## Finding the shear strain between [001] and [110] that gives MgO (rock salt) a chosen band gap

The question is at which shear strain between [001] and [110] the band gap of MgO (rock salt) reaches 4.909 eV, within 0.010 eV. Calculations with LDA in VASP 6.6.1 are used to answer it. No settings other than 0, +1.5, +3 and +4.5 % can be run.

At 0 %, the first calculation gives 5.037 eV.

The first run used an extreme setting, and its value was too high. Only settings on one side therefore remain. The next run uses +3 %. It gives 4.910 eV. The target of 4.909 eV is thus met within the tolerance. The search ends after two runs.